LDA calculations in GPAW 26.7.0 locate the biaxial strain in the (001) plane that gives Si2GeN4 (Cc) a minimum direct gap of 3.61 eV, within 0.01 eV. A prior PBEsol relaxation fixes the structures used here. The available runs cover -2.25, -1.5, -0.75 and 0 % and no settings in between.

At −2.25 %, the first run yields 3.66 eV. The search opens at the extreme end of the range, and the result there is too high. That leaves settings on one side only. We run −1.5 % next and obtain 3.65 eV. The step helps but does not reach the target. The next run, at −0.75 %, gives 3.60 eV. This lies within the tolerance around the target of 3.61 eV, so the search stops after three runs.

The following table collects all runs from this study in the order they were carried out.

| strain (%) | minimum direct gap (eV) |
|---|---|
| −2.25 | 3.66 |
| −1.5 | 3.65 |
| −0.75 | 3.60 |